The task: find, among 10 crystals that contain indium, one with a mean nearest-neighbour distance of 2.87 Å, to within 0.03 Å. Each candidate is calculated separately with PBE in ABINIT 10.8.3. We already have the mean atomic mass for all candidates. They are listed here.

\begin{tabular}{lrr}
\hline
candidate & structure & mean atomic mass (u) \\
\hline
Ga3InAs3P & Pmm2 & 72 \\
AlGaInSb3 & P3m1 & 96 \\
InCu3 & Cu3Au type & 76 \\
AlInP2 & R3m & 51 \\
Ga2In2SbP3 & Cmm2 & 73 \\
ZrAlIn2BO6 & R3m & 41 \\
MgAlInO4 & R3m & 33 \\
Be2InN2Cl & P-6m2 & 33 \\
InB3As4 & P-43m & 56 \\
InPd & CsCl type & 111 \\
\hline
\end{tabular}

Earlier results for crystals that contain indium show that a higher mean atomic mass mostly goes with a larger mean nearest-neighbour distance. This guides the choice.

We start with MgAlInO4. The result is 1.96 Å. Below the target. Next candidate: AlGaInSb3, with a higher mean atomic mass of 96 u. Result: 2.72 Å. From a straight line through the two most recent points, a mean atomic mass of about 108 u is expected to meet the target. Among those left, InPd (111 u) is nearest, and its result is 2.87 Å. The result is within the tolerance of the target. We have found the crystal.